### Matching a required mean nearest-neighbour distance within a set of crystals of four elements

Let us find, among 11 crystals of four elements, one whose mean nearest-neighbour distance is 1.9690 Å within 0.0300 Å. We calculate the candidates one by one with SevenNet-0 in SevenNet. For every candidate the mean atomic mass is already known. Here it is:

```
candidate    structure  mean atomic mass (u)
CaGeSnO5          C2/c                    39
TiNi8Si6Ge          R3                    47
ZnHg2PbTe4        Pmm2                   148
ZrHf2TiO8        I-42m                    52
NaLiSc2O4         C2/m                    23
BaPd2BiSb         Pmm2                   136
MnFeNi5Pt         Pmmm                    75
CrWCN              R3m                    65
Hf2VRu3Si3        Amm2                    88
ScGa2InO6        P-3m1                    40
AlIn3Ni2Cu2       I4mm                    77
```

This trend holds for crystals of four elements in earlier results: a higher mean atomic mass mostly comes with a larger mean nearest-neighbour distance. It helps us decide which candidate to try.

As a first try we take ZnHg2PbTe4. The calculated mean nearest-neighbour distance is 2.8160 Å. Since the result exceeds the target, the next candidate has a lower mean atomic mass. This is ZrHf2TiO8 (52 u), which gives 1.9857 Å. So this crystal is the one we were looking for.